**Finding the strain along [100] under uniaxial stress that gives Ni3Cu5Pt2 (C2/m) a chosen transverse strain**

We want to find the strain along [100] under uniaxial stress at which Ni3Cu5Pt2 (C2/m) has a transverse strain of 1.0 %, within 0.1 %. To find it, we use calculations with PET-OMat-S, carried out in UPET. Calculations are available only at the following settings: -3, -1.5, +1.5 and +3 %.

The search begins at +3 %, where the result is -0.9 %. The value so far is too low. Since a crystal that is stretched in one direction usually shrinks across it, the next setting should lie on the side this indicates, so we try -1.5 %. It gives 0.5 %. From a straight line through the two most recent results, the target lies at about -3.1 %. So the next run is at -3 %, the nearest available setting. It gives 1.0 %. That is close enough to 1.0 %, and the search stops after three runs.

For reference, the runs described above are collected in the following table, in the order they were carried out.

| strain (%) | transverse strain (%) |
|---|---|
| 3 | -0.9 |
| -1.5 | 0.5 |
| -3 | 1.0 |